Search for the thickness of a film with (11-20) faces at which Zn2SeS (P3m1) reaches a given band gap

For Zn2SeS (P3m1), the thickness of a film with (11-20) faces is varied until the band gap comes to 2.177 eV within 0.040 eV. Runs use the unnamed code with PBEsol. The available settings are 3.9, 5.8, 7.8 and 9.7 Å. Runs at other settings are not possible.

The search starts at 3.9 Å with a result of 2.945 eV.

Result of the first run, at the edge of the range: too high. The search therefore moves to the only side left and runs 5.8 Å, obtaining 2.532 eV.

Continuing in the same direction to 9.7 Å gives 2.191 eV.

That is close enough to 2.177 eV, and no further runs are made.